Log: screening crystals of space group Pmm2 that contain phosphorus by mean nearest-neighbour distance

Using PET-OMat-S in UPET, I compute the mean nearest-neighbour distance of one candidate after another among 12 crystals of space group Pmm2 that contain phosphorus until one is at 2.5864 Å to within 0.0070 Å. The table below gives the mean atomic mass of each candidate, which I already had.

| candidate | mean atomic mass (u) |
|---|---|
| AlInAsP | 61.92 |
| HfTiCuP3 | 63.80 |
| Ga2In2SbP3 | 72.97 |
| AlGa3As2P2 | 55.99 |
| AlTlAsP | 84.31 |
| GaIn3Sb2AsP | 95.45 |
| Ga6Sb5P | 88.18 |
| AlGa3SbAsP2 | 61.85 |
| Al3In3Sb2AsP3 | 69.73 |
| AlGaAsP | 50.65 |
| Ga3SbAsP | 72.80 |
| Al2In2AsP3 | 56.43 |

I go by a trend among crystals of space group Pmm2 that contain phosphorus: a higher mean atomic mass usually comes with a larger mean nearest-neighbour distance.

Starting with Al2In2AsP3, I get a mean nearest-neighbour distance of 2.4534 Å. That falls short, so I went to a higher mean atomic mass with Ga6Sb5P (88.18 u): 2.5893 Å. This is within tolerance, so the search ends here after two runs.